The task is to find the pressure at which Ge9Sn (Imm2) has a mean nearest-neighbour distance of 2.48 Å. A deviation of 0.01 Å is allowed. Each run is a calculation with GFN1-xTB, done in tblite. Calculations are available only at 0, 2, 4 and 6 GPa.

The first setting is 0 GPa. The value there is 2.50 Å. We have a value that is too high. It is known that pressure usually brings the atoms closer together. This points to 4 GPa as the next setting. That run gives 2.46 Å. A linear estimate from the last two runs gives about 2.0 GPa. The nearest available setting is 2 GPa. There we get 2.48 Å. This meets the target of 2.48 Å within the tolerance. The search took three runs.